**Finding the thickness of a film with (100) faces that gives Zn2AgBO4 (I-42m) the wanted minimum direct gap**

To find out at which thickness of a film with (100) faces the minimum direct gap of Zn2AgBO4 (I-42m) equals 1.874 eV within 0.002 eV, a series of HSE03 runs was made in VASP. These calculations start from structures that were relaxed with r2SCAN beforehand. We only have calculations at 4.7, 7.1, 9.5 and 11.8 Å, so those are the settings to choose from.

The search begins at 4.7 Å, with a result of 2.286 eV. An extreme setting was tried first. The value there is too high. Only one direction is left open. Setting 9.5 Å is run next. It yields 1.875 eV. That counts as a match for the target, and the search ends here after two runs.